Search among crystals of space group P-6m2 for a crystal with a set maximum zone-centre phonon frequency without LO shift

The question addressed is which of 11 crystals of space group P-6m2 has a maximum zone-centre phonon frequency without LO shift of 661.72 cm⁻¹, within 20.00 cm⁻¹. The maximum zone-centre phonon frequency without LO shift is calculated one candidate at a time with PET-OMAD-S in UPET 0.3.1. The mean nearest-neighbour distance of each candidate, as known from earlier calculations, is listed in the following table.

```
candidate   mean nearest-neighbour distance (Å)
Cd3Si3B2C2                                 2.13
Mo2BAs                                     2.34
AlInSn4N2                                  2.57
Y5GaN6                                     2.25
LuTaS2                                     2.51
TiAlWC                                     2.27
Na2ZrWS4                                   2.57
La2Y2Si3                                   2.76
Mg2Cd3Ag3                                  2.93
BaTaSe2                                    2.75
NiPtRu2                                    2.57
```

The selection is guided by a trend seen in earlier results for crystals of space group P-6m2: where the mean nearest-neighbour distance is larger, the maximum zone-centre phonon frequency without LO shift is mostly lower.

A first calculation was made for Y5GaN6, giving 711.85 cm⁻¹.

That is too high, so the next candidate should have a larger mean nearest-neighbour distance: TiAlWC, with a mean nearest-neighbour distance of 2.27 Å. It gives 692.53 cm⁻¹.

Since the result was too high, Mo2BAs was chosen next for its larger mean nearest-neighbour distance of 2.34 Å. A value of 601.90 cm⁻¹ was obtained.

The search has been concluded without a match. On the basis of the results obtained so far and the rule used to guide the search, the wanted crystal is expected to have a mean nearest-neighbour distance between 2.27 Å and 2.34 Å, but none of the untried candidates falls in that range. The closest result, 692.53 cm⁻¹, was obtained for TiAlWC.